### Biaxial strain in the (0001) plane needed for a chosen maximum zone-centre phonon frequency without LO shift in SiC (wurtzite)

Goal: find the biaxial strain in the (0001) plane that gives SiC (wurtzite) a maximum zone-centre phonon frequency without LO shift of 820 cm⁻¹, to within 1 cm⁻¹. Each run is a PBEsol calculation in GPAW. The available settings are -0.75, 0, +0.75 and +1.5 %. No other settings can be run.

A first calculation at 0 % returns 826 cm⁻¹. That is too high. We need a second point to see the trend and choose +1.5 %. The result is 814 cm⁻¹. From the last two runs, a straight line hits the target at roughly +0.75 %. At +0.75 %, the closest setting, the result is 820 cm⁻¹. The result meets the tolerance. We stop here.